The target is a lattice parameter a of 2.6623 Å for NiRu3 (Pmmm), with a tolerance of 0.0010 Å. The setting varied is pressure, and each point is calculated with rev-vdW-DF2 in CP2K 2026.2. Only 0, 2.5, 5 and 7.5 GPa can be used as settings for the runs.

We start at 0 GPa and obtain 2.6694 Å.

The value so far is too high. Since pressure usually shortens the lattice parameters, the next run uses 2.5 GPa, which gives 2.6620 Å. This is within the tolerance, so the search ends after two runs.